## Which of the films that contain magnesium has the surface energy we are after

Which of the 10 films that contain magnesium has a surface energy of 0.677 J/m², give or take 0.040 J/m²? I checked one candidate at a time with PBEsol calculations in GPAW.

Here is the mean nearest-neighbour distance for each candidate, taken from earlier calculations:

```
candidate       crystal structure    film  mean nearest-neighbour distance (Å)
MgTe2(110)                   Pa-3   7.4 Å                               2.7880
MgZn2O3(001)                 Immm   9.0 Å                               2.0496
MgCdSe2(11-20)               R-3m   3.9 Å                               2.5320
CaMg2Bi2(0001)              P-3m1  15.2 Å                               2.9442
Mg2CdO3(110)               I4/mmm   6.7 Å                               2.1209
MgCuSn(110)          half-Heusler   6.5 Å                               2.6220
MgCu2O3(010)                 Pmmn  14.0 Å                               1.9577
MgTe(10-10)              wurtzite   7.9 Å                               2.7186
MgF2(001)                  rutile  13.7 Å                               1.9507
MgNi(110)               CsCl type  10.6 Å                               2.5574
```

For films that contain magnesium, previous results suggest that the mean nearest-neighbour distance and the surface energy mostly move in opposite directions. Candidates with a larger mean nearest-neighbour distance should therefore have a lower surface energy, and I chose on that basis.

1. First up was MgCdSe2(11-20), with a result of 0.471 J/m².
2. The value was below the target. Going to a smaller mean nearest-neighbour distance meant MgZn2O3(001), at 2.0496 Å, which gave 1.749 J/m².
3. The value was above the target. Going to a larger mean nearest-neighbour distance meant Mg2CdO3(110), at 2.1209 Å, which gave 0.681 J/m².

Since this is within the tolerance, this crystal is the answer, found after three runs.